Finding the share of Te replaced by S that gives CdHg2SnTe4 (P4/mmm) a chosen density

The question is which share of Te replaced by S brings the density of CdHg2SnTe4 (P4/mmm) to 8.460 g/cm³, within 0.050 g/cm³. Runs with PBEsol in VASP are used to find it. Runs could be carried out at 0, 12.5, 50, 75 and 100 % and at no other setting.

At 50 %, the result is 7.952 g/cm³. The first value falls below the target. A second run at 100 % is needed to find the direction, and it gives 7.548 g/cm³. The result moved away from the target. The search therefore turns to 12.5 %, on the opposite side, which gives 8.360 g/cm³. A linear estimate puts the target at roughly 2 %. The nearest setting, 0 %, gives 8.479 g/cm³. The result meets the target of 8.460 g/cm³ within the tolerance. No further run is needed, and the search ends after four runs.